So, for GeSe (Pnma): which number of layers brings its minimum direct gap to 1.43 eV, to within 0.01 eV? We'll work it out with HSE06@PBE, using GPAW. Before any of this, the crystal structures were relaxed using rev-vdW-DF2. The runs are limited to 1, 2, 3 and 4 layers, with nothing in between.

Starting at 4 layers, we get 1.38 eV. Too low on the first try, and that was at the end of the range, so there is nothing further in that direction. We go to 2 layers, which comes out at 1.43 eV. That's within the tolerance of the target, so we can stop here.